We look for the pressure at which La2BeSb2Te (P-6m2) has a mean nearest-neighbour distance of 2.681 Å, within 0.008 Å, using r2SCAN+SOC in the unnamed plane-wave code. Keep in mind that runs can be done only at 0, 1.5, 3 and 6 GPa.

We start at 3 GPa and obtain 2.707 Å.
Because pressure usually brings the atoms closer together, a value that is too high calls for 6 GPa next. This run gives 2.665 Å.
The search stops without a setting that hits 2.681 Å within the tolerance. The results for the neighbouring settings 3 GPa and 6 GPa bracket the target, and 6 GPa is the closer of the two, at 2.665 Å. A linear estimate places the target at roughly 4.9 GPa.